The question here is at which biaxial strain in its plane the band gap of WTe2 (single layer) reaches 1.232 eV, within 0.010 eV. Calculations with PBEsol in GPAW answer it. One thing to be aware of is that the setting cannot be varied freely. Runs are possible at -0.8, 0, +0.8 and +1.6 % and at no other values.

The first run, at -0.8 %, gives 1.252 eV. Starting at an extreme setting has a useful consequence here: the value was too high, so every remaining candidate lies on the same side. The next run used +0.8 % and returned 1.131 eV.

Between -0.8 % and +0.8 % lies the target, and 0 % lies between them as well. At 0 % the value is 1.225 eV. Since this is within the tolerance, the search is finished, with three runs in total. To hit 1.232 eV exactly, interpolation between the runs suggests a setting near -0.207 %.